Target: a mean nearest-neighbour distance of 1.934 Å for FeCoB2 (P2_1/m), within 0.001 Å. Variable: shear strain between [100] and [010]. Method: PBEsol in VASP. For this search, runs are limited to 0, +1.2, +2.4 and +3.6 %.

Run 1 is made at 0 %. Result: 1.950 Å. The first run used the outermost setting and gave a value that is too high. Only settings on one side remain, so the next run uses +1.2 %. It gives 1.946 Å. The direction was right, the step too short. A run at +2.4 % gives 1.940 Å. A straight line through the last two runs reaches the target at about +3.6 %. The nearest available setting is +3.6 %, which gives 1.934 Å. This meets the target of 1.934 Å: at +3.6 % the value is 1.934 Å. The search took four runs.